The share of Zr replaced by Ti giving ZrRe2 (P6_3/mmc) a Poisson's ratio of 0.3982 (within 0.0010) is sought. Each run uses PET-OMat-S in UPET 0.3.1. Runs are available only at 25, 50, 75 and 100 %.

At 25 %: 0.3845.

Result of the first run is below the target. That run already sat at the limit of the range, so the search can only move one way. 50 % gives 0.3905.

From a linear fit to the last two runs, target near 82 %. Closest setting 75 % gives 0.3982.

The result is close enough to 0.3982. Search ends.